## Selecting from crystals of three elements by maximum zone-centre phonon frequency without LO shift

Using MACE 0.3.16 with MACE-MPA-0, we screen 11 crystals of three elements one by one for a maximum zone-centre phonon frequency without LO shift of 272.0 cm⁻¹ within 20.0 cm⁻¹. Each candidate's bulk modulus, taken from earlier calculations, is listed in the table.

| candidate | structure | bulk modulus (GPa) |
|---|---|---|
| Al2CoPt | P3m1 | 149.9 |
| VNiSi | half-Heusler | 167.6 |
| ZnSiO3 | R32 | 204.7 |
| Co5NiSi3 | Amm2 | 206.2 |
| HfNb5N6 | P-6m2 | 343.0 |
| Mg2AsBr | R-3m | 42.2 |
| MgFeTe2 | P-4m2 | 41.6 |
| NbCrN2 | P3m1 | 182.0 |
| Ba3LaBi2 | Immm | 23.1 |
| Fe2Pd3Pt3 | P4mm | 206.3 |
| Sc2Al3Pd3 | P-4m2 | 114.5 |

Earlier results show that crystals of three elements with a higher bulk modulus mostly have a higher maximum zone-centre phonon frequency without LO shift. The selection follows this trend.

First, VNiSi is calculated: 309.4 cm⁻¹.

The value is too high. Al2CoPt, with a lower bulk modulus (149.9 GPa), gives 349.2 cm⁻¹.

The result of Al2CoPt moved away from the target, against the rule of thumb, so the bulk modulus is not all that counts. The search continues. To lower the result, the next candidate has a lower bulk modulus: Sc2Al3Pd3 at 114.5 GPa, yielding 323.7 cm⁻¹.

Joining the last two results by a straight line gives a bulk modulus of about 42.7 GPa for the target. Mg2AsBr, with 42.2 GPa, is nearest and gives 261.3 cm⁻¹.

With this result, the crystal matching 272.0 cm⁻¹ is found.